Here the candidates are 15 crystals that contain phosphorus, and the target is a transverse speed of sound of 4.226 km/s within 0.080 km/s. We compute it with PET-OMat-S in UPET 0.3.1 for one crystal at a time. For each candidate we already have the mean atomic mass, which is shown here.

```
candidate     structure  mean atomic mass (u)
Sc4AsP3           Pm-3m                  43.5
ZnCdSn2As2P2         P1                  78.4
Al6Sb2As3P           C2                  55.1
Al3Ga3As2PN3       P31m                  42.7
Al6AsP5            P3m1                  32.6
Cd2Ge2BiAs2P         C2                  95.0
In2CdSnAs2P2       Fmm2                  84.1
AlIn2P3            P3m1                  58.3
In4SbAs2P            Pm                  95.2
Ga2AsP             R-3m                  61.3
AlGaPN             Pmm2                  35.4
Al2AsP           P4/mmm                  40.0
WP              WC type                 107.4
Al2Ga2SbAsP2         C2                  56.5
AlGa2In2P5          R3m                  55.1
```

Among crystals that contain phosphorus, a higher mean atomic mass has so far mostly gone with a lower transverse speed of sound. This guides the choice of the next candidate.

1. Our first candidate, AlIn2P3, gives 2.992 km/s.
2. As the value falls short of the target, the next candidate is chosen with a lower mean atomic mass. This is Al6AsP5 (32.6 u), which yields 4.212 km/s.

This is the crystal that meets the target of 4.226 km/s, so the search is complete.